**Which of the crystals that contain tin has the wanted band gap**

We look for a crystal among 9 crystals that contain tin whose band gap is 0.55 eV, to within 0.07 eV. Candidates are calculated one by one with PBE+D3 in CP2K 2026.2. The crystal structures were relaxed beforehand with a different method, PBE.

For all candidates the mean atomic mass is already known. It is listed here.

| candidate | structure | mean atomic mass (u) |
|---|---|---|
| Sn5Bi3 | R3m | 152.56 |
| SrSnO3 | cubic perovskite | 50.87 |
| GeSn3O8 | P3 | 46.40 |
| BaSnO3 | R32 | 60.81 |
| SrCaSn2O6 | I-42m | 46.11 |
| SnCO4 | I-4 | 32.45 |
| CdSnO3 | R32 | 55.82 |
| MgSnO3 | R32 | 38.20 |
| Zn2GeSnN4 | Pc | 47.27 |

We rely on a trend seen in earlier results for crystals that contain tin. Those with a higher mean atomic mass mostly have a smaller band gap.

1. We start with SrCaSn2O6. Its band gap is 1.72 eV.
2. The result lies above the target, so the search moves to a higher mean atomic mass. BaSnO3, at 60.81 u, gives 1.05 eV.
3. Since the result exceeds the target, the next choice is Sn5Bi3, whose mean atomic mass of 152.56 u is higher. It yields 0.00 eV.

No candidate was found. Going by the results collected and the rule used to choose candidates, a crystal that meets the target would have a mean atomic mass between 60.81 u and 152.56 u. None of the candidates still untried falls there. The best result, 1.05 eV, belongs to BaSnO3.